### Crystals of space group Immm screened for a given formation energy

The question was which of 14 crystals of space group Immm would give a formation energy of −1.08 eV/atom, with a tolerance of 0.10 eV/atom. Candidates were calculated one after the other with MACE-MPA-0 in MACE 0.3.16.

The mean nearest-neighbour distance of each candidate was already known from earlier calculations and is listed below.

```
candidate    mean nearest-neighbour distance (Å)
Mg3Zn2S5                                   2.563
Y3Sb2P                                     2.948
Zr2HfSe6                                   2.775
Sc2TaNbO8                                  2.016
Al2InFe3Co6                                2.451
Eu2MgO3                                    2.313
Sn5SeS4                                    2.930
La3Ge2N3O4                                 2.148
Zr2TiO6                                    2.147
HgPb2S3                                    2.841
Zr3SiO8                                    1.940
Sc4Al3N7                                   2.128
Zr4HfN5                                    2.280
W2MoN3                                     2.143
```

Previous results for crystals of space group Immm pointed to a higher formation energy in those with a larger mean nearest-neighbour distance, and this served as the guide for the search.

The search began with Sc2TaNbO8. Its formation energy was calculated as −3.23 eV/atom. That was too low, so a crystal with a larger mean nearest-neighbour distance came next: Mg3Zn2S5, whose mean nearest-neighbour distance was 2.563 Å. It gave −1.05 eV/atom. That result matched −1.08 eV/atom within the tolerance, so the search stopped after two runs.